# Share of Lu replaced by Sc as a control parameter for the band gap of Lu3TaO7 (C222_1)

For Lu3TaO7 (C222_1), the share of Lu replaced by Sc is sought at which the band gap comes to 3.801 eV, with a tolerance of 0.007 eV. The runs are r2SCAN calculations performed in VASP 6.6.1. All values refer to crystal structures that had been relaxed with PBEsol in an earlier step. The set of settings at which runs are possible is limited to 0, 33.3, 66.7, 83.3 and 100 %.

At 100 %, the first calculation yields 3.892 eV.
The search began at an extreme of the available settings. The value obtained there was too high, which leaves only settings on one side. Of these, 66.7 % is taken next and gives 3.858 eV.
The straight line through the two most recent results meets the target at roughly 11 %. At 0 %, the nearest setting that can be used, the calculation gives 3.747 eV.
Linear estimation from the last two results places the target near 32 %. The closest setting available is 33.3 %, where the value is 3.800 eV.
Since this is within the tolerance, the search terminates here, having required four runs.